### Search over pressure for a target density of Si7GeC6 (R3m)

At which pressure does the density of Si7GeC6 (R3m) come to 3.518 g/cm³, within 0.008 g/cm³? Runs with rev-vdW-DF2 in VASP were made to find out. Only the settings 0, 2, 4, 6 and 8 GPa were available for the runs.

The search began at 0 GPa, which gave 3.315 g/cm³. The value so far was too low. Since pressure raises the density, the next run used 4 GPa, which gave 3.498 g/cm³.

The right way, but not far enough: a run at 8 GPa, further along, gave 3.613 g/cm³. The target lay between the results at 4 GPa and 8 GPa, so the next run was made at 6 GPa, between the two. It gave 3.540 g/cm³. No setting met the tolerance. The target of 3.518 g/cm³ lay between the results for the neighbouring settings 4 GPa and 6 GPa, but neither was close enough. The closer of the two was 4 GPa, with 3.498 g/cm³. A straight line between the two results reached the target at about 5.0 GPa.